The aim of this part is to find the share of Hf replaced by Zr at which the density of HfN (rock salt) reaches 8.673 g/cm³, to within 0.400 g/cm³, using PET-OMAD-S calculations in UPET. Only the settings 0, 33.3, 66.7 and 100 % were available for the runs.

I started with a run at 0 %, which gives 14.059 g/cm³.

Run one used an end setting and came out too high. That leaves settings on one side only. Next is 66.7 %, which gives 9.581 g/cm³.

Since the last change moved the value the right way but not far enough, I went further to 100 %, where the result is 7.418 g/cm³.

Neither 66.7 % nor 100 % meets the tolerance, although the target of 8.673 g/cm³ lies between their results and the two settings are neighbours. The closest result is 9.581 g/cm³, from 66.7 %. Drawing a straight line between both results gives about 81 % for the target.

All the runs discussed so far are summarised below in the sequence in which they were performed.

```
share replaced (%)  density (g/cm³)
0                            14.059
66.7                          9.581
100                           7.418
```